**Finding the pressure that gives Sn6SeS5 (Amm2) a desired density**

At which pressure does the density of Sn6SeS5 (Amm2) come to 5.714 g/cm³, within 0.010 g/cm³? We settle this by calculations with PET-OMAD-S in UPET. Calculations are available only at the following settings: 0, 0.5, 1 and 2 GPa.

A first calculation at 2 GPa yields 5.868 g/cm³. The value so far is too high. Since pressure raises the density, the next setting to try is 1 GPa, which gives 5.753 g/cm³. A straight line through the last two runs reaches the target at about 0.66 GPa. The nearest available setting is 0.5 GPa, which gives 5.690 g/cm³. The two neighbouring settings 0.5 GPa and 1 GPa bracket the target of 5.714 g/cm³, and neither comes within the tolerance. The nearer result belongs to 0.5 GPa and equals 5.690 g/cm³. Drawing a straight line between the two results suggests that the target would be reached at about 0.69 GPa.